Finding a crystal with a chosen Young's modulus among crystals of space group F-43m

Which of 12 crystals of space group F-43m has a Young's modulus of 49 GPa, to within 6 GPa? We calculate the Young's modulus for one candidate at a time, using PET-OMat-S in UPET 0.3.1. The volume per atom of every candidate is already known from earlier calculations, and the values are collected in the following table.

| candidate | volume per atom (Å³) |
|---|---|
| LaScIr4 | 18.21 |
| GdMgIr4 | 17.53 |
| MoTeS | 22.67 |
| HfSiO4 | 23.34 |
| Li2InAg | 17.91 |
| ZrVMnOs | 14.92 |
| TiCu4W | 13.26 |
| TiAlCoMo | 14.32 |
| TiCo4Mo | 12.06 |
| MnCoRhGe | 13.03 |
| LaGdPd4 | 19.83 |
| LiTiFePt | 13.32 |

Earlier results for crystals of space group F-43m show that volume per atom and Young's modulus mostly move in opposite directions, so that a larger volume per atom tends to go with a smaller value of Young's modulus. We use this to guide the choice among the candidates. Beginning with ZrVMnOs, we find 208 GPa. The value lies above the target, so the next candidate should have a larger volume per atom. We take MoTeS, with 22.67 Å³, and obtain 53 GPa. This crystal is therefore the one we were looking for.